This search looked for a crystal among 12 crystals of space group P3m1 with a maximum atomic spin moment of 0.6 μB, within 0.1 μB. The maximum atomic spin moment was computed one candidate at a time, with PBE in Quantum ESPRESSO 7.5.

The following table gives the volume per atom of the candidates, which had been calculated earlier.

| candidate | volume per atom (Å³) |
|---|---|
| ZnCd2CuO4 | 14.391 |
| Ta2Cr3CN4 | 9.420 |
| MnZn4S5 | 20.515 |
| ZnCoO2 | 12.072 |
| Co2AgRh | 13.576 |
| Co2AgRu | 13.455 |
| CaMn2AsP | 19.788 |
| MnCoTeSe | 18.842 |
| TiV4CN4 | 8.990 |
| CdNiS2 | 20.921 |
| MnCdS2 | 24.097 |
| YTiO3 | 12.133 |

Earlier results showed a trend for crystals of space group P3m1: those with a larger volume per atom mostly had a larger maximum atomic spin moment. This guided which candidate was tried. The first calculation was for MnCoTeSe, and the result was 3.7 μB. Because the result was too high, the search turned to a smaller volume per atom. Ta2Cr3CN4, with a volume per atom of 9.420 Å³, gave 0.5 μB. This matched the target of 0.6 μB, and the search was stopped.